Which of 9 chlorine-doped crystals has a change in volume per atom of 3.34 %, within 0.06 %? The change in volume per atom is calculated with LDA in Quantum ESPRESSO, one candidate at a time.

For each candidate, the distance to the site's neighbours is known from earlier calculations:

| candidate | crystal structure | defect | mean distance to neighbours (Å) |
|---|---|---|---|
| TaNbC2 | P-6m2 | Cl-doped, cell of 32 atoms | 2.505 |
| Zn2CdSe3 | P3m1 | Cl-doped, cell of 24 atoms | 2.611 |
| AlGaIn2O6 | P-6m2 | Cl-doped, cell of 40 atoms | 2.205 |
| SbPO5 | C2/c | Cl-doped, cell of 28 atoms | 2.019 |
| TaNbCN | R3m | Cl-doped, cell of 28 atoms | 2.527 |
| SrO | rock salt | Cl-doped, cell of 32 atoms | 2.736 |
| Mg2TiO4 | P4_122 | Cl-doped, cell of 28 atoms | 2.411 |
| NbCrAlC | P6_3mc | Cl-doped, cell of 32 atoms | 2.313 |
| VO2 | P4_2/mnm | Cl-doped, cell of 24 atoms | 2.300 |

The choice is guided by earlier results for chlorine-doped crystals: where the distance to the site's neighbours is larger, values of change in volume per atom are mostly lower. First comes Cl-doped VO2, which gives 4.10 %. The value is too high, so Cl-doped Mg2TiO4 is tried next for its larger distance to the site's neighbours of 2.411 Å. It gives 3.65 %. A linear estimate from the last two results points to a distance to the site's neighbours of about 2.487 Å. The nearest remaining candidate is Cl-doped TaNbC2, at 2.505 Å, which gives 3.35 %. This is the crystal that was looked for, and the search ends.